Searching crystals that contain cadmium for a target Debye temperature

Here 16 crystals that contain cadmium are searched for a Debye temperature of 353.82 K, within 8.00 K, with one candidate at a time calculated by PBE in VASP. Listed below is the mean nearest-neighbour distance of each candidate, taken from earlier calculations.

\begin{tabular}{lrr}
\hline
candidate & structure & mean nearest-neighbour distance (Å) \\
\hline
CdAl2O4 & spinel & 1.986 \\
Ba3CdO4 & Pm-3m & 2.732 \\
ZrCdCu2 & Heusler & 2.778 \\
Zn6BeCdS8 & P-42m & 2.302 \\
MgZn2CdTe4 & P3m1 & 2.725 \\
CdHg3Se4 & P-43m & 2.700 \\
Cd4TeSeS2 & P3m1 & 2.633 \\
MgZnCdTe3 & P3m1 & 2.756 \\
MnCdO2 & C2/m & 2.244 \\
Zn3CdSe2S2 & Pm & 2.433 \\
CaCdPCl & Pmm2 & 2.628 \\
CsCdIBr2 & P4/mmm & 3.097 \\
Cd3Se2S & I-4m2 & 2.633 \\
MgCd2HgSe4 & Pmm2 & 2.645 \\
CdCl2 & I-42d & 2.510 \\
Zn3CdS4 & P-43m & 2.393 \\
\hline
\end{tabular}

The choice is guided by earlier results for crystals that contain cadmium: in these, a larger mean nearest-neighbour distance mostly comes with a lower Debye temperature.

1. For CdAl2O4, the first candidate, the result is 554.93 K.
2. Too high a result calls for a larger mean nearest-neighbour distance, and Zn3CdSe2S2, with 2.433 Å, gives 266.43 K.
3. On a straight line through the two latest results, the target lies near a mean nearest-neighbour distance of 2.298 Å. Among the remaining candidates, Zn6BeCdS8 (2.302 Å) is closest and yields 348.27 K.

Since this is within the tolerance of the target value, this crystal is the one that was looked for, found after three runs.